It is to be found which of 12 crystals of space group P1 reaches a Debye temperature of 284 K to within 10 K. For this, PBEsol calculations in the unnamed plane-wave code are run on one candidate at a time. The mean atomic mass of each candidate is already known and is listed below.

| candidate | mean atomic mass (u) |
|---|---|
| TiGe3N4O2 | 35 |
| Mg2GeSnAs3P | 62 |
| ZnAg2GeTe2Se2 | 96 |
| Cd2SiGeAs3P | 73 |
| AlGa3InBP6 | 46 |
| In4Se5S | 89 |
| AlAgSiTe3Se | 89 |
| TaV3O10 | 35 |
| Pb2BiSb3S6O6 | 71 |
| Cd2SiGeAsP3 | 62 |
| AlAgSiTeSe3 | 75 |
| BeCu2GeTe3Se | 84 |

For crystals of space group P1, it is known from earlier results that a higher mean atomic mass mostly goes with a lower Debye temperature. Candidates are chosen with this in mind.

A first calculation was made for BeCu2GeTe3Se, giving 261 K. The value is too low. The search moves to a lower mean atomic mass. For Cd2SiGeAs3P, with 73 u, the result is 291 K. The target is reached with Cd2SiGeAs3P, whose result is 291 K, after two runs.